**Screening crystals that contain oxygen for a target effective hole mass**

Among 11 crystals that contain oxygen, the search is for one with an effective hole mass of 1.831 mₑ within 0.090 mₑ, using vdW-DF-cx calculations in SIESTA, one candidate at a time. Structures used here come from an earlier relaxation with r2SCAN. The table below lists the minimum direct gap for each candidate, taken from earlier calculations.

| candidate | structure | minimum direct gap (eV) |
|---|---|---|
| CaGeH2O4 | I-42d | 4.431 |
| ScAu2BiO4 | P-3m1 | 1.937 |
| ZnSnO3 | R32 | 1.371 |
| SnSiO4 | P2 | 2.740 |
| LuSc2AlO6 | P-6m2 | 3.451 |
| La3Ti2N3O4 | I-4m2 | 1.027 |
| AlAu2BiO4 | P-3m1 | 1.051 |
| MgGe3O7 | C2 | 2.972 |
| MgZn5O6 | C222 | 1.220 |
| YGe3H3O6 | R3m | 2.249 |
| Ge3SnO7 | C2 | 2.109 |

For crystals that contain oxygen, earlier results point to a link: a larger minimum direct gap usually comes with a larger effective hole mass. The search uses this as a guide.

1. The search opens with ZnSnO3, which gives 1.652 mₑ.
2. With the result too low, ScAu2BiO4 is chosen for its larger minimum direct gap of 1.937 eV. It yields 1.351 mₑ.
3. Against the rule of thumb, ScAu2BiO4 takes the result further from the target. The minimum direct gap alone does not decide, and the search goes on. Since the result is below the target, the next candidate has a larger minimum direct gap. The choice is YGe3H3O6 (2.249 eV), which gives 2.718 mₑ.
4. From a linear estimate through the last two results, the target lies near a minimum direct gap of 2.047 eV. The closest remaining candidate is Ge3SnO7, at 2.109 eV, which gives 1.821 mₑ.

That value lies close enough to 1.831 mₑ, and this crystal ends the search after four runs.